This search varies the share of F replaced by Br for NaF (rock salt). The target Debye temperature is 465.0 K, within 10.0 K. Each run is a calculation with PBE in VASP. The available settings are 0, 25, 50, 75 and 100 %. No other setting can be run.

Run 1 is at 25 %. It gives 339.2 K.

The result lies below the target. A second run at 75 % is needed to find the direction. It gives 236.3 K.

The value moved away from the target. So the next run goes the other way, to 0 %. It gives 470.2 K.

This matches 465.0 K within the tolerance. The search stops after three runs.

Exactly 465.0 K lies at about 1.0 %, interpolated between the runs.